At which pressure does the onset of strong absorption of Kr (fcc) reach 9.414 eV, within 0.050 eV? r2SCAN calculations in VASP 6.6.1 answer this. Structural relaxation preceded these calculations and used HSE06+D3. Calculations are available only at the following settings: 0, 2, 4, 6 and 8 GPa.

A first run is made at 8 GPa. It gives 9.611 eV. Because the first setting lay at the limit of the range and the value came out too high, only one side is left to search. The run at 6 GPa gives 9.412 eV. The target of 9.414 eV is thus met within the tolerance, and the search stops here. Between the runs, an interpolated value of exactly 9.414 eV lies at about 6.02 GPa.